A crystal with a chosen mean nearest-neighbour distance among crystals that contain molybdenum

Which of 10 crystals that contain molybdenum has a mean nearest-neighbour distance of 2.78 Å, within 0.02 Å? Each candidate is calculated in turn. The calculations use PBEsol in GPAW. For all candidates, the mean atomic mass is known in advance. The values follow.

| candidate | structure | mean atomic mass (u) |
|---|---|---|
| Ni2WMo | Pmm2 | 99.3 |
| MoSiGe | I4mm | 65.6 |
| PtMo | Pmma | 145.5 |
| VMoSi | half-Heusler | 58.3 |
| Ta3Mo | P2/m | 159.7 |
| KMoSO | R3m | 45.8 |
| ReMo4 | C2/m | 114.0 |
| Ta2Nb3Mo | P-3m1 | 122.8 |
| Ba3TiMoO8 | R3m | 52.6 |
| WMo3 | Pmma | 117.9 |

The candidates are crystals that contain molybdenum. For such crystals that contain molybdenum, earlier results link a higher mean atomic mass with a larger mean nearest-neighbour distance in most cases. The choice relies on this link.

The search starts with Ni2WMo. The result is 2.58 Å. The result is too low. Next comes WMo3, with a higher mean atomic mass of 117.9 u. Its value is 2.71 Å. Drawn straight through the last two results, the line meets the target near 127.9 u in mean atomic mass. Ta2Nb3Mo comes nearest of the rest, at 122.8 u. The value is 2.79 Å. The match is found. The search ends here, after three runs.